Calculations with r2SCAN in the unnamed code are used to find the biaxial strain in the (10-10) plane at which ScInS2 (P6_3/mmc) has a density of 4.07 g/cm³, within 0.01 g/cm³. Only the settings -1, -0.5, 0, +0.5 and +1 % are supported for runs.

The first run, at 0 %, gives 4.13 g/cm³.

+1 % is chosen next because the value is too high and stretching a crystal usually lowers its density. The calculation returns 4.07 g/cm³. This value is close enough to the target, and the search stops here.